One at a time, 15 crystals that contain magnesium are calculated with MS2 in VASP 6.6.1 until one reaches a minimum direct gap of 0.45 eV, within 0.09 eV. All calculations use structures previously relaxed with r2SCAN.

Each candidate's mean atomic mass is known in advance and listed below.

```
candidate	mean atomic mass (u)
Mg6ZnO7 (R-3m)	23
MgZnTe2 (R3m)	86
Mg2GeSnS6 (R3)	43
MgIn2Se4 (I-42m)	81
Mg6Te4SeS (C222)	64
LaMgScO4 (Aem2)	39
Mg2PbSe2S (Cmc2_1)	74
LaMgAlO4 (Aem2)	36
MgSb2O6 (P4_2/mnm)	40
MgZnS2 (Cm)	38
Mg2GeSnSe6 (R3)	71
Mg4Te3Se (P-4m2)	70
MgO (zinc blende)	20
MgAl2Ga2CdO8 (Imm2)	33
MgTe (P6_422)	76
```

For crystals that contain magnesium, earlier results show mean atomic mass and minimum direct gap mostly moving in opposite directions. A higher mean atomic mass therefore points to a smaller minimum direct gap. The search starts with Mg2GeSnS6, which gives 1.71 eV. Too high, so the search moves to a higher mean atomic mass and takes Mg2GeSnSe6 (71 u), which yields 0.49 eV. The search ends here. This crystal meets the target of 0.45 eV.